The task is to find, among 13 films with (11-20) faces, one with an electron affinity of 4.65 eV (within 0.10 eV). Candidates are calculated one by one using PBEsol in SIESTA. Relaxation of the structures was done separately, with r2SCAN. For reference, the table below gives the band gap of the candidates, taken from earlier calculations.

```
candidate         crystal structure             film  band gap (eV)
BaRu2O6(11-20)                P-31m            5.3 Å           0.39
LaLuO3(11-20)                  P3m1            5.6 Å           2.94
ZnS(11-20)                 wurtzite            5.8 Å           3.16
Zn4HgTe5(11-20)                 R3m            6.5 Å           1.72
B2PN(11-20)                     R3m            8.7 Å           0.20
Al2In2P3N(11-20)               P3m1            9.6 Å           0.84
Cs4CdAsP(11-20)                 R3m           15.5 Å           0.50
MgZn4SeS4(11-20)                R3m            3.9 Å           3.16
GaInP2(11-20)                   R3m            6.0 Å           0.55
CdHgTeS(11-20)                  R3m            8.9 Å           1.27
Si2Ge3Sn(11-20)                P3m1  6.1 Å, H-capped           1.52
CaCuP(11-20)               P6_3/mmc            6.0 Å           0.53
In5P3N2(11-20)                  R3m            7.8 Å           0.70
```

We can use a trend seen before in films with (11-20) faces: a larger band gap mostly comes with a smaller electron affinity. It points to the next candidate.

1. We start with Zn4HgTe5(11-20) and get 3.52 eV.
2. The value falls short, so we pick In5P3N2(11-20), with a smaller band gap of 0.70 eV. Its result is 4.39 eV.
3. The linear estimate is a band gap of about 0.40 eV. BaRu2O6(11-20), whose band gap is 0.39 eV, comes nearest and gives 4.48 eV.
4. The result is too low. We move to B2PN(11-20), whose band gap is smaller at 0.20 eV, and get 4.65 eV.

This is the crystal we were looking for, so the search stops here.